**Target band gap for MgCdS2 (R-3m) and the pressure that gets there**

The question is at what pressure the band gap of MgCdS2 (R-3m) reaches 2.08 eV, to within 0.01 eV. It is answered by calculations with r2SCAN in GPAW. We can run at 0, 4, 8 and 12 GPa and at no other settings.

We begin at 0 GPa, which gives 1.96 eV. As the opening run used the end-most setting and the result was too low, the search can only go one way from here. 8 GPa gave 2.05 eV. By a linear estimate the target sits at about 10.7 GPa, so the next run is at the nearest available setting, 12 GPa. Result: 2.08 eV. That is within the tolerance of the target, so the search stops here after three runs.